Using PBEsol in VASP, runs at several settings of share of As replaced by Sb are made until the mean nearest-neighbour distance of AlGaInAs3 (Pm) lies within 0.010 Å of 2.523 Å. At settings other than 0, 33.3, 66.7, 83.3 and 100 %, no runs are possible.

Starting at 83.3 %, the result is 2.626 Å. Since the value is too high and a single run gives no direction, a second run follows at 33.3 %, with 2.526 Å. The run at 33.3 % gives 2.526 Å and so meets the target. The search needed two runs.